Screening crystals of space group Cmc2_1 by band gap

Goal: a band gap of 5.101 eV, within 0.200 eV, among 12 crystals of space group Cmc2_1. Candidates are calculated singly with HSE06 in VASP. For all candidates, the mean atomic mass is known in advance:

| candidate | mean atomic mass (u) |
|---|---|
| Zn3TeS2 | 64.64 |
| Sr2ZnAsP | 69.30 |
| Mg2CdSeS2 | 50.69 |
| Ba2MgAs2 | 89.76 |
| Ga4SbAs3 | 78.18 |
| LaTaO4 | 63.98 |
| BaSnPbO4 | 75.32 |
| Mg2PN3 | 20.27 |
| CdHg2Se3 | 125.08 |
| HC2N3 | 11.18 |
| Ag2SiSe3 | 80.12 |
| CdHg2Se2S | 117.27 |

Guide for the search: in earlier results for crystals of space group Cmc2_1, a higher mean atomic mass mostly came with a smaller band gap. The calculation for BaSnPbO4, the first candidate, gives 4.085 eV. This is too low, so the next candidate has a lower mean atomic mass: LaTaO4, at 63.98 u. It gives 4.967 eV. The match is within the tolerance, so the search over crystals is complete.